## Looking through crystals of space group I-4m2 for a suitable band gap

This part looks for a crystal among 13 crystals of space group I-4m2 whose band gap is 9.8 eV, with a tolerance of 0.2 eV. Candidates are calculated one after the other with HSEsol, using VASP. A separate method, PBE, was used to relax the crystal structures before these calculations were made.

The table below lists the known mean atomic mass for each of the candidates.

```
candidate   mean atomic mass (u)
Sc2AsPO8                   26.98
YSc2GaN4                   38.07
Y2ScInN4                   49.20
Zr2SiSnO8                  38.10
ZrTiSiSnO8                 34.49
Cd2HgTe2Se                126.60
RbKSeBr6                   75.88
CO2                        14.67
Zn4CdSe5                   76.88
GeO2                       34.88
Al3Ga2As5                  59.50
ZnCd2S3                    64.40
HfTiSiGeO8                 37.92
```

For crystals of space group I-4m2, previous calculations suggest that a higher mean atomic mass usually goes together with a smaller value of the band gap. The search made use of this trend.

1. The search starts with Zr2SiSnO8, which gives 5.1 eV.
2. This is too low, so the next candidate has a lower mean atomic mass: Sc2AsPO8, with 26.98 u. It gives 6.0 eV.
3. The result lies below the target, so CO2 is tried next, as its mean atomic mass is lower (14.67 u). It gives 9.8 eV.

The result is within the tolerance, which means this crystal is the answer, found after three runs.